For LuVO4 (I4_1/amd), the pressure is varied until the lattice parameter c reaches 6.120 Å within 0.004 Å, with each run calculated by PBEsol in GPAW. The choice is limited to 0, 3, 6 and 9 GPa, because runs were possible only at these settings.

Starting at 3 GPa gives a value of 6.149 Å. Up to this point the value was too high. It is known that pressure usually shortens the lattice parameters, so the search moved to 9 GPa and obtained 6.093 Å. The last two runs give a linear estimate of about 6.1 GPa. The nearest setting to this is 6 GPa, where the result is 6.120 Å. This meets the target within the tolerance, which ended the search.